At which strain along [100] under uniaxial stress does the volume per atom of ZnSnAsP (I2_12_12_1) come to 23.87 Å³, within 0.01 Å³? We determine this with PBEsol in GPAW. Only the settings 0, +1.2, +2.4 and +3.6 % are open to calculation.

We start at 0 % and obtain 23.58 Å³. The current result is too low. It is known that stretching a crystal usually gives it more volume. The search accordingly steps to +1.2 %, where the value becomes 23.67 Å³. From a linear estimate through the last two runs, the target lies at about +3.9 %. The closest setting we can use is +3.6 %, which gives 23.87 Å³. The value falls within the tolerance, and the search concludes here.